Finding the biaxial strain in the (0001) plane that gives Se (P3_121) a chosen maximum zone-centre phonon frequency without LO shift

This section searches for the biaxial strain in the (0001) plane that brings the maximum zone-centre phonon frequency without LO shift of Se (P3_121) to 198.2 cm⁻¹, to within 0.5 cm⁻¹, using PBE+D3(BJ) calculations in GPAW. Runs are possible at -2.4, -1.2, 0, +1.2 and +2.4 %, and not at any setting in between.

At 0 %, the first run yields 202.7 cm⁻¹.

With the result too high and only one point so far, a second run at −2.4 % is needed. It yields 198.2 cm⁻¹. The result lies within the tolerance, and the search stops here.